The target was a mean nearest-neighbour distance of 1.81 Å, within 0.03 Å, among 13 crystals that contain aluminium. Calculations used PET-MAD-S 1.6 in UPET 0.3.1, one candidate at a time.

Each candidate's mean atomic mass was available in advance and is tabulated here.

```
candidate     structure  mean atomic mass (u)
Al3Ga2BN6            Cm                    26
Al2AgAuS4           I-4                    61
AlB3P2N2             Cm                    19
AlInS3         P6_3/mmc                    48
SrAlSiH            P3m1                    36
Al2In4SbP5           Cm                    66
AlInBiP             R3m                    95
Al3Ga2As5           R3m                    60
AlGa5As6             Cm                    69
Al5As2P3             C2                    38
Al2Ga2SbAsP2         Cm                    57
Al4CuIr            I422                    61
AlIn2SbP2          Imm2                    73
```

Earlier data on crystals that contain aluminium linked a higher mean atomic mass with a larger mean nearest-neighbour distance in most cases. This relation, limited to crystals that contain aluminium, directed the search.

First, Al2AgAuS4 was calculated. Its mean nearest-neighbour distance came out as 2.33 Å. Too high. A lower mean atomic mass was sought, and AlB3P2N2, at 19 u, gave 1.75 Å. A linear estimate from the last two results placed the target near a mean atomic mass of 23 u. The closest candidate left was Al3Ga2BN6, at 26 u, which gave 1.79 Å. This was the crystal sought, and the search for 1.81 Å ended after three runs.